Which of 12 crystals that contain silicon has a mean nearest-neighbour distance of 1.7666 Å, within 0.0300 Å? Candidates are calculated one after another with r2SCAN in the unnamed code. The candidates are listed with their known mean atomic mass.

```json
[
  {"candidate": "Si3Ge3N8", "structure": "C2", "mean atomic mass (u)": 30},
  {"candidate": "NiPd2Ir5Si8", "structure": "Cm", "mean atomic mass (u)": 91},
  {"candidate": "Ga4SiSnO10", "structure": "Amm2", "mean atomic mass (u)": 37},
  {"candidate": "Ru4Si3Ge", "structure": "P2_1", "mean atomic mass (u)": 70},
  {"candidate": "TiTa2Si2", "structure": "P4/mbm", "mean atomic mass (u)": 93},
  {"candidate": "Ag2SiTe3", "structure": "Cmc2_1", "mean atomic mass (u)": 104},
  {"candidate": "ZrHf2SiO8", "structure": "Pmmm", "mean atomic mass (u)": 50},
  {"candidate": "Al2SiGeO7", "structure": "Cm", "mean atomic mass (u)": 24},
  {"candidate": "Si4GeC5", "structure": "I-4m2", "mean atomic mass (u)": 25},
  {"candidate": "CoRuSi4", "structure": "P4/mmm", "mean atomic mass (u)": 45},
  {"candidate": "Ti2MoSi6", "structure": "C222", "mean atomic mass (u)": 40},
  {"candidate": "Y2SiGeO7", "structure": "Cm", "mean atomic mass (u)": 36}
]
```

For crystals that contain silicon, earlier calculations indicate that the mean nearest-neighbour distance is mostly larger where the mean atomic mass is higher. Candidates are selected with this in mind.

1. First, Ag2SiTe3 is calculated. Its mean nearest-neighbour distance is 2.5960 Å.
2. Since the value is too high, Y2SiGeO7 is calculated next for its lower mean atomic mass of 36 u. The result is 1.7785 Å.

This matches 1.7666 Å within the tolerance, so the search is concluded with this crystal.